Goal: find the pressure that gives Sc4Ga3BN8 (Pm) a lattice parameter c of 9.90 Å, to within 0.01 Å. Method: PET-OMat-S in UPET. Runs are possible only at 0, 1.5, 3 and 6 GPa.

The search begins at 6 GPa, where the value is 9.73 Å. The value so far is too low. Since pressure usually shortens the lattice parameters, the next setting is 1.5 GPa. It gives 9.86 Å.

The last two runs define a straight line. It meets the target at roughly 0.1 GPa. At 0 GPa, the nearest setting, we get 9.91 Å. This is within the tolerance. The search ends after three runs.